## Finding the pressure at which Ti3SnPb2O9 (P4/mmm) reaches a given density

Question: which pressure gives Ti3SnPb2O9 (P4/mmm) a density of 7.481 g/cm³, to within 0.020 g/cm³? Runs with VASP at the PBE level settle it. Runs are available only at 0, 2, 4 and 8 GPa.

The first run, at 2 GPa, gives 7.390 g/cm³. The current value is too low. Pressure raises the density, so 4 GPa is the next choice, and it gives 7.470 g/cm³. The target, 7.481 g/cm³, is met within tolerance, and the search ends.